For ThGa4Co (Cmcm), the strain along [001] under uniaxial stress giving a density of 8.766 g/cm³ within 0.006 g/cm³ is located with PET-OMat-S calculations in UPET. The settings available for runs are limited to -4.5, -3, -1.5 and 0 %.

The first run, at 0 %, gives 8.722 g/cm³. It is known that stretching a crystal usually lowers its density. With the current value too low, -1.5 % was therefore chosen next, and 8.763 g/cm³ was obtained. Since the target is reached within the tolerance, the search is complete.